## Crystals that contain scandium screened by shear modulus

Question: which of the 14 crystals that contain scandium has a shear modulus of 103.5 GPa, within 4.0 GPa? The shear modulus is calculated with PET-OMAD-S in UPET 0.3.1, one candidate at a time.

The table lists the volume per atom of each candidate as obtained in earlier calculations.

| candidate | structure | volume per atom (Å³) |
|---|---|---|
| YScN2 | P3m1 | 15.1 |
| Sc2HfN3 | Immm | 11.2 |
| Sc6As2S | C2/m | 19.7 |
| Sc3Ga2N5 | C2/m | 10.5 |
| Sc7InN8 | Cmmm | 11.3 |
| MgScAu2 | Heusler | 18.0 |
| ScAl2InN4 | P3m1 | 12.6 |
| YScInN3 | Cmcm | 12.7 |
| ScInN2 | Pmc2_1 | 14.8 |
| ScZnAlPd | F-43m | 15.7 |
| ScAl3Ir4 | Im-3m | 14.0 |
| La2Sc2SiSn | I4mm | 26.2 |
| ScInN2 | Pmmn | 11.8 |
| Sc5GaP6 | P4/mmm | 18.0 |

In earlier results for crystals that contain scandium, the shear modulus is mostly lower where the volume per atom is larger. This is used to select among the candidates.

1. First, MgScAu2. Result: 38.5 GPa.
2. Since the last result is too low, the next candidate has a smaller volume per atom: ScInN2 (Pmmn), at 11.8 Å³, giving 106.3 GPa.

The result matches the target 103.5 GPa, so this is the crystal looked for. The search stops after two runs.